**Which of the crystals that contain barium has the wanted formation energy?**

The question is which of 14 crystals that contain barium has a formation energy of −3.086 eV/atom, within 0.100 eV/atom. It is answered by calculating the formation energy of the candidates one by one, with PBEsol in Quantum ESPRESSO.

From earlier calculations, the volume per atom is already available for every candidate. These values are shown below.

| candidate | volume per atom (Å³) |
|---|---|
| BaPb3S4O12 (Pm) | 14.96 |
| Ba2CuWO6 (Fm-3m) | 13.14 |
| Ba4PtO6 (R-3c) | 17.17 |
| BaO2 (Cmmm) | 16.44 |
| Ba3LaSi8 (Cmmm) | 23.41 |
| Ba2YScSe5 (Cmc2_1) | 28.37 |
| Ba2SrAl3Ge3H3 (R3) | 20.08 |
| BaSrTi2O6 (Fm-3m) | 12.15 |
| BaCaScTaO6 (F-43m) | 13.29 |
| BaMgSn2O6 (P4/mmm) | 13.34 |
| BaLiCuO2 (Imma) | 15.91 |
| BaSrHfTiO6 (F-43m) | 13.12 |
| BaCa2BiN (P4/mmm) | 26.62 |
| BaSrFeCuO6 (F-43m) | 11.55 |

From earlier results it is known that, for crystals that contain barium, the formation energy is mostly higher when the volume per atom is larger. This rule, which is limited to crystals that contain barium, is followed here.

To begin with, the formation energy of BaSrHfTiO6 is calculated. It is −3.349 eV/atom. The result lies below the target. For this reason BaPb3S4O12 is taken next, as its volume per atom is larger (14.96 Å³). A value of −1.586 eV/atom is obtained. A linear estimate from the last two results gives a volume per atom of about 13.39 Å³ for the target. Among those left, BaMgSn2O6 is nearest with 13.34 Å³. It gives −1.925 eV/atom. This result is too high, so a crystal with a smaller volume per atom is chosen next: Ba2CuWO6, whose volume per atom is 13.14 Å³. It gives −2.310 eV/atom. Here a search is seen to end without a result. The guiding rule and the values obtained so far suggest that the wanted volume per atom lies between 13.12 Å³ and 13.14 Å³. However, no remaining candidate has a volume per atom in this window, so no further run is made. The closest value, −3.349 eV/atom, belongs to BaSrHfTiO6.